Take 11 crystals of space group Cm. We're looking for a band gap of 3.49 eV, to within 0.10 eV. We compute one candidate at a time, with TPSS in VASP 6.6.1. Structures first, then these numbers. The structures were relaxed with PBEsol. What we know going in is the mean atomic mass of every candidate:

```
candidate     mean atomic mass (u)
LaBi3O8                       74.5
Au4Pb2SbP3                   141.7
LaAs3O8                       41.0
LaP3O8                        30.0
YSc3GaN5                      36.4
WMoAs2P2                      81.9
Sc2GaInO6                     37.0
Ti3GeO8                       28.7
Ge2Bi2Te3Se2                 122.7
MgZn3SeS3                     49.4
LaSb3O8                       52.7
```

For crystals of space group Cm, a higher mean atomic mass mostly goes with a smaller band gap. That is what earlier results show. So it guides our choice. Let's begin with LaP3O8. We get 4.42 eV. Too high. So next we want a higher mean atomic mass. That's LaSb3O8, at 52.7 u. It gives 1.59 eV. A linear estimate from the last two results says: mean atomic mass near 37.5 u. The nearest candidate left is Sc2GaInO6, with 37.0 u. Result: 3.52 eV. This crystal fits. The search ends here.